Target: a mean nearest-neighbour distance of 2.1853 Å for Mg3CdO4 (Pm-3m), within 0.0008 Å. Setting varied: biaxial strain in the (111) plane. Method: AM05 in VASP. The data set covers -1.5, -1, -0.5 and 0 % and no other settings.

At 0 %, the first run gives 2.2005 Å. The current value is too high. The next setting is −1 %, because stretching a crystal usually moves its atoms apart. The result is 2.1903 Å. The last two runs give a linear estimate of about −1.49 %. The next run is at −1.5 %, the nearest available setting. It gives 2.1852 Å. This matches the target of 2.1853 Å within the tolerance. The search stops after three runs.